In this example we have 12 crystals that contain carbon and want to find one whose elastic constant C11 is 455.4 GPa, within 10.0 GPa. The elastic constant C11 is calculated for one candidate at a time, using PET-MAD-S 1.6 in UPET. Before we start, it helps to look at what earlier calculations tell us. The following table gives the volume per atom for each candidate.

| candidate | structure | volume per atom (Å³) |
|---|---|---|
| BaPd2TeC | P4mm | 21.4 |
| TiAlWC | P-3m1 | 13.6 |
| Mg3GaC | Pm-3m | 16.7 |
| SiSn2C5 | P3m1 | 12.3 |
| YTaC2 | R-3m | 13.3 |
| BaCd2TeC | P3m1 | 26.0 |
| Ta2NbW2C5 | R-3m | 10.8 |
| Ti3TaC4 | Pm-3m | 10.5 |
| Zr3CN | R-3 | 14.9 |
| Ta2Nb3C5 | R-3m | 11.3 |
| Zr2Mo2C3N | R-3m | 11.6 |
| Nb3VC2N2 | P-6m2 | 12.3 |

A helpful pattern comes from earlier results for crystals that contain carbon: when the volume per atom is larger, the elastic constant C11 is mostly lower. We use this to decide where to look.

The first candidate is BaCd2TeC, and the calculation gives an elastic constant C11 of 77.6 GPa. Since the result is too low, the next candidate should have a smaller volume per atom. TiAlWC, at 13.6 Å³, gives 281.7 GPa. This is too low, so we next try a crystal with a smaller volume per atom: Ti3TaC4, whose volume per atom is 10.5 Å³. It gives 539.5 GPa. A linear estimate from the last two results gives a volume per atom of about 11.5 Å³. The closest remaining candidate is Zr2Mo2C3N, at 11.6 Å³. The result is 438.1 GPa. From a linear estimate based on the last two results, the target lies at a volume per atom of about 11.4 Å³. Among those left, Ta2Nb3C5 is nearest (11.3 Å³) and gives 398.2 GPa. The result for Ta2Nb3C5 has moved away from the target, against our rule of thumb, which shows that the volume per atom is not all that matters. We continue the search from here. To bring the value up toward the target, we pick a crystal with a smaller volume per atom, namely Ta2NbW2C5 with 10.8 Å³. It yields 460.8 GPa. So this is the crystal we were looking for, with a result close enough to 455.4 GPa. The search took six runs.